## Searching crystals of three elements for a target elastic constant C13

This protocol describes a search through 12 crystals of three elements for an elastic constant C13 of 138 GPa, within 7 GPa. The candidates are calculated one by one with UPET at the PET-OMAD-S level.

Earlier calculations already give the mean nearest-neighbour distance for every candidate. These values are collected in the following table.

| candidate | structure | mean nearest-neighbour distance (Å) |
|---|---|---|
| TaVN | P4/nmm | 2.103 |
| InCuSe2 | I-42d | 2.449 |
| ZrSiS | P4/nmm | 2.586 |
| Ti2Al5W | P4/mmm | 2.734 |
| MgZn2Se3 | P3m1 | 2.457 |
| NbPbC2 | P-3m1 | 2.148 |
| K4PCl | R-3m | 3.172 |
| PdIrO2 | R-3m | 2.011 |
| Ta2WN3 | P-6 | 2.068 |
| Ca5Br8Cl2 | P4/n | 2.889 |
| In4SbP3 | I-42m | 2.580 |
| ZrWC | P3m1 | 2.180 |

The choice is guided by earlier results for crystals of three elements. In those, crystals with a larger mean nearest-neighbour distance mostly show a lower elastic constant C13.

Run 1: NbPbC2, which gives 18 GPa. The value falls short of the target. A candidate with a smaller mean nearest-neighbour distance is PdIrO2 (2.011 Å), and its result is 189 GPa. Joining the two latest results by a straight line, we expect the target near a mean nearest-neighbour distance of 2.052 Å. We take Ta2WN3, whose mean nearest-neighbour distance of 2.068 Å is nearest, and obtain 192 GPa. Contrary to the rule of thumb, Ta2WN3 took us further from the target. The mean nearest-neighbour distance evidently does not decide everything, and the search goes on. We are above the target and go to a larger mean nearest-neighbour distance: the calculation for TaVN, with a mean nearest-neighbour distance of 2.103 Å, yields 141 GPa. That meets the target of 138 GPa, so the search stops with this crystal.